Locating the strain along [1-100] under uniaxial stress at which Si2GeSn (R3m) reached the desired volume per atom

The search concerned Si2GeSn (R3m): at which strain along [1-100] under uniaxial stress would its volume per atom be 25.17 Å³, within 0.01 Å³? It was carried out with GFN1-xTB in tblite. Calculations could be performed at 0, +0.8, +1.6 and +2.4 %, and at these settings alone.

The value obtained in the first run, at 0 %, was 25.09 Å³. The value obtained so far was too low. Since stretching a crystal usually gives it more volume, the next run used +1.6 %, which gave 25.25 Å³.

A straight line through the two most recent runs met the target at roughly +0.80 %. Since +0.8 % was the nearest available setting, it was taken next. It gave 25.17 Å³. This lay within the tolerance of the target, and the search ended there after three runs.